**Screening crystals that contain antimony for a chosen net spin moment per atom**

Let's find a crystal among 13 crystals that contain antimony whose net spin moment per atom is 1.010 μB, within 0.040 μB. We run SIESTA 5.4.2 with LDA on one candidate at a time. Before any of this, the structures had already been relaxed with PBEsol.

The table below lists the density of states near the Fermi level for each candidate, taken from earlier calculations.

| candidate | DOS within 0.2 eV of the Fermi level (states/eV per atom) |
|---|---|
| BaCrSb2 (I4/mmm) | 0.744 |
| NaMnSb (P4/nmm) | 0.736 |
| Mn3Cu2PtSb3 (P3m1) | 0.427 |
| Co2Sb (P4/nmm) | 1.497 |
| FeNiSbBr (P3m1) | 1.319 |
| CrSb2 (Pnnm) | 0.592 |
| Cr3NiSb4 (P-3m1) | 0.757 |
| Mn3PtRu2Sb3 (P3m1) | 0.666 |
| Mn3Au2PtSb3 (P3m1) | 0.345 |
| MnNiSb (half-Heusler) | 0.252 |
| Mn3Co2PtSb3 (P3m1) | 0.434 |
| FeNi6Sb (P4/mmm) | 0.747 |
| FeSb2 (I4/mcm) | 1.012 |

We can use a trend from earlier results: among crystals that contain antimony, when the density of states near the Fermi level goes up, the net spin moment per atom mostly goes down. So when the net spin moment per atom should be smaller, we pick a candidate whose density of states near the Fermi level is higher.

Starting with NaMnSb, the net spin moment per atom is 1.185 μB.

Too high. Cr3NiSb4, whose density of states near the Fermi level is 0.757 states/eV per atom, is higher in density of states near the Fermi level and gives 1.022 μB.

That settles it: this is the crystal we were looking for, found after two runs.